### Screening crystals that contain tungsten for a given band gap

Among 8 crystals that contain tungsten, which one comes to a band gap of 0.87 eV, within 0.02 eV? To find out, LDA calculations are run in Elk 10.4.9, one crystal at a time. All structures used here come from an earlier relaxation with r2SCAN+rVV10.

Below, the candidates are listed with their known mean atomic masses.

| candidate | structure | mean atomic mass (u) |
|---|---|---|
| WS2 | P6_3/mmc | 83 |
| W4Te7Se | P3m1 | 142 |
| WMoSe4 | P-6m2 | 99 |
| WSe2 | P6_3/mmc | 114 |
| ReWTe4 | P-6m2 | 147 |
| WTe2 | P6_3/mmc | 146 |
| W2Mo2Se7S | P3m1 | 95 |
| WMoTe4 | P-6m2 | 132 |

To choose among the candidates, we use what earlier results show for crystals that contain tungsten: a higher mean atomic mass mostly comes with a smaller band gap. The search begins with W4Te7Se, whose band gap is 0.52 eV. The value falls short, so the next choice is WMoSe4, with a lower mean atomic mass of 99 u. It comes out at 0.88 eV. The result is within the tolerance. This is the crystal we were searching for.